We have 11 crystals of space group Pmm2 and want the one whose effective hole mass is 0.30 mₑ, give or take 0.04 mₑ. Using LDA in CP2K, we compute the effective hole mass candidate by candidate.

For reference, these are the minimum direct gaps of the candidates from earlier calculations.

| candidate | minimum direct gap (eV) |
|---|---|
| GaB3As2N2 | 1.1 |
| Ga4AsP3 | 1.3 |
| ZnCd2SnO4 | 1.6 |
| Al2GaInSb4 | 0.6 |
| Al2GaBN4 | 3.0 |
| Ga2B2AsN3 | 1.4 |
| Al4BiSb3 | 1.1 |
| TiSnPb2O6 | 2.1 |
| Al2GaBAs4 | 0.7 |
| Al2GaBP4 | 0.7 |
| MgZnI2Br2 | 2.2 |

We can use a trend from earlier results. For crystals of space group Pmm2, the effective hole mass is mostly larger where the minimum direct gap is larger.

The first candidate, Ga2B2AsN3, comes out at 1.07 mₑ. That is too high, so next we take a crystal with a smaller minimum direct gap: Al2GaBAs4, whose minimum direct gap is 0.7 eV. It gives 0.20 mₑ. Too low, so we move to a larger minimum direct gap and try GaB3As2N2 (1.1 eV), which gives 0.28 mₑ. That matches 0.30 mₑ within the tolerance, so this crystal is our answer.